I am searching 12 crystals of space group Pm for a longitudinal speed of sound of 4.6 km/s, within 0.1 km/s, calculating one candidate at a time with PET-OMAD-S in UPET. Listing the mean nearest-neighbour distance of each candidate, taken from calculations done before:

| candidate | mean nearest-neighbour distance (Å) |
|---|---|
| GaIn3SbAs3 | 2.5831 |
| Al3GaAs2P2 | 2.3852 |
| Cu2AgAuPd2Sn2 | 2.6997 |
| PdPt3Ge4 | 2.4841 |
| B12Bi2SbAs3P6 | 2.0289 |
| Cu2AgSn | 2.6630 |
| Zn5Hg3S8 | 2.3565 |
| Ga3In2Sb3N8 | 2.0042 |
| TaNbW2S8 | 2.3873 |
| Si3SnPbC3 | 2.0363 |
| ScRh6Te2C2 | 2.1713 |
| Cu4BiSb3S8 | 2.3245 |

Among crystals of space group Pm, a larger mean nearest-neighbour distance has mostly gone with a lower longitudinal speed of sound in earlier results, so I let that guide the choice. I started with Cu2AgSn and got 3.9 km/s. The result is below the target, so I picked PdPt3Ge4, with a smaller mean nearest-neighbour distance of 2.4841 Å. Result: 4.2 km/s. By a straight line through the last two points, the target lies at a mean nearest-neighbour distance of about 2.2456 Å. Of the candidates left, ScRh6Te2C2 is closest with 2.1713 Å. It gives 4.4 km/s. Below target. Next candidate: Si3SnPbC3, mean nearest-neighbour distance 2.0363 Å, which is smaller. It gives 4.6 km/s. This is within tolerance, so the search ends here after four runs.